## LaTaSiGeO8 (I-4m2): finding the biaxial strain in the (100) plane that gives a chosen mean nearest-neighbour distance

This search looks for the biaxial strain in the (100) plane that brings the mean nearest-neighbour distance of LaTaSiGeO8 (I-4m2) to 1.7984 Å, with a tolerance of 0.0009 Å, using PET-OMAD-S calculations run in UPET 0.3.1. We were able to run the calculations at -1.5, -0.75, 0, +0.75 and +1.5 %, and at no other settings.

We begin at 0 %, which yields 1.7922 Å. With the value too low, the choice of the next setting follows from the fact that stretching a crystal usually moves its atoms apart. Accordingly, +1.5 % is tried next, and it yields 1.8011 Å. Drawing a straight line through the two most recent points gives roughly +1.04 % for the target. The closest setting we can use is +0.75 %, and it yields 1.7967 Å. Since the settings +0.75 % and +1.5 % are neighbours and their results bracket the target of 1.7984 Å without either falling within the tolerance, no available setting satisfies the requirement. The closest is +0.75 %, which gives 1.7967 Å. A straight-line estimate puts the target at about +1.04 %.